We ask which of 10 crystals of space group P3m1 that contain phosphorus has an effective hole mass of 0.287 mₑ, within 0.006 mₑ, and calculate the effective hole mass one candidate at a time with PBEsol in SIESTA. Earlier calculations give the minimum direct gap of each candidate, as the table lists.

| candidate | minimum direct gap (eV) |
|---|---|
| Ga3InP4 | 0.83 |
| AlInP2 | 1.62 |
| Ga6As5P | 0.55 |
| Al6As5P | 1.98 |
| Ga2InP3 | 0.96 |
| Al3AsP2 | 2.35 |
| AlGa5P6 | 1.71 |
| Al2GaP3 | 2.04 |
| GaIn5P6 | 0.42 |
| GaB2As2P | 1.37 |

The choice follows a trend in earlier results for crystals of space group P3m1 that contain phosphorus: a larger minimum direct gap usually comes with a larger effective hole mass.

1. For AlGa5P6, the first candidate, we obtain an effective hole mass of 0.231 mₑ.
2. The value falls short, so we move to Al3AsP2, with a larger minimum direct gap of 2.35 eV. It returns 0.301 mₑ.
3. From a linear estimate, the target lies at a minimum direct gap of about 2.22 eV. Among the candidates left, Al2GaP3 is closest with 2.04 eV, giving 0.279 mₑ.

The search rule, applied to the results so far, puts the minimum direct gap of the wanted crystal between 2.04 eV and 2.35 eV. No remaining candidate has a minimum direct gap in that window, so the screening stops here. The nearest value comes from Al2GaP3, with 0.279 mₑ.